The task is to find the biaxial strain in the (0001) plane at which MgZnTe2 (P3m1) has a volume per atom of 31.2 Å³, to within 0.1 Å³. The answer is sought through PBE+D3(BJ) calculations in GPAW. The available runs are limited to the settings -1, 0, +1 and +2 %.

At 0 %, the starting point, the result is 30.4 Å³. The search has so far produced a value that is too low. Because stretching a crystal usually gives it more volume, it proceeds to +1 %, where the result is 30.8 Å³. Linear estimation from the last two runs suggests +2.0 %. Taking the nearest available setting, +2 %, one obtains 31.2 Å³. That result lies within the tolerance, and the search is complete.